### Finding the strain along [100] under uniaxial stress that gives FeCoB2 (Amm2) a chosen uniaxial stress

We want the strain along [100] under uniaxial stress that brings the uniaxial stress of FeCoB2 (Amm2) to 3.767 GPa, to within 0.400 GPa. Calculations with PBE in VASP are used to find it. Runs are limited to -2, -1, +1 and +2 %, and no other setting can be chosen.

We start at -1 % and obtain -2.731 GPa. So far the result is too low, and more stretching needs more tensile stress. The search therefore moves to +2 %, on the side that corrects this, and obtains 4.618 GPa. The target lies between the results at -1 % and +2 %, so the next run is at +1 %, between the two. It gives 2.468 GPa. Since +1 % and +2 % are neighbours and their results enclose 3.767 GPa without either being within the tolerance, no available setting satisfies the criterion. The closest result, 4.618 GPa, comes from +2 %. A straight line drawn between the two results meets the target at about +1.6 %.

The following table gives each run from the steps above, in the order in which they were made.

```
strain (%)  uniaxial stress (GPa)
-1                         -2.731
2                           4.618
1                           2.468
```